The question is at what biaxial strain in the (0001) plane the volume per atom of Zn2SeS (P3m1) equals 21.62 Å³, give or take 0.04 Å³. Each run is a PET-MAD-S 1.6 calculation in UPET. Keep in mind that runs are restricted to -1.5, -0.75, 0, +0.75 and +1.5 %.

The first run, at +0.75 %, gives 21.40 Å³. So far the result is too low. We know that stretching a crystal usually gives it more volume. That points to +1.5 %, which gives 21.63 Å³. This meets the target, and we stop. For exactly 21.62 Å³, interpolation between the runs gives roughly +1.467 %.